Using UPET at the PET-OMat-S level, I search for the biaxial strain in the (0001) plane that brings the density of ZnSiN2 (P3m1) to 4.83 g/cm³, with a tolerance of 0.01 g/cm³. For this question I was limited to -2, -1, 0, +1 and +2 %.

A first calculation at 0 % results in 4.68 g/cm³. At this point my result was too low. It is known that stretching a crystal usually lowers its density, so the next setting I chose was -2 %, and it yielded 4.83 g/cm³. This is close enough to 4.83 g/cm³ to meet the tolerance, and I stopped there.